Among 9 crystals of space group C2 that contain oxygen, we looked for a bulk modulus of 28 GPa to within 4 GPa, calculating one candidate at a time with MACE-MPA-0 in MACE.

Values of formation energy for all candidates were available from earlier calculations:

| candidate | formation energy (eV/atom) |
|---|---|
| LaYSi2O7 | -3.3799 |
| HfSiGe2O8 | -2.4815 |
| Si3C2O10 | -2.1294 |
| TiSi2CO8 | -2.4379 |
| Na8TiSn3O12 | -2.0216 |
| LuScSi2O7 | -3.3948 |
| SrCaZr2Nb4O16 | -3.0365 |
| Mg3ZnSi4O12 | -2.8258 |
| SiGeS2O2 | -1.3491 |

Among crystals of space group C2 that contain oxygen, a higher formation energy had mostly gone with a lower bulk modulus in earlier results, and we chose candidates accordingly. The search began with LaYSi2O7. Its bulk modulus was 121 GPa. The value was above the target. We moved to a higher formation energy and took Si3C2O10 (-2.1294 eV/atom), which gave 30 GPa. That matched the target of 28 GPa, and no further crystals were checked.